Search over biaxial strain in the (0001) plane for a target static permittivity of LaYScAlO6 (R3)

The question here is at which biaxial strain in the (0001) plane the static permittivity of LaYScAlO6 (R3) comes within 0.1 of 24.7. I answered it with PBEsol calculations in VASP. Only the settings -0.8, 0, +0.8 and +1.6 % are open to calculation here.

I started at +1.6 %, which gives 25.7.

My first run used a setting at one end of the range, and its value came out too high. That leaves only the settings on one side, so I ran +0.8 % next. It gives 25.1.

Drawing a straight line through the last two points puts the target at about +0.27 %. At 0 %, the closest available setting, the result is 24.7.

The result meets the target of 24.7 within the tolerance, so the search ends after three runs.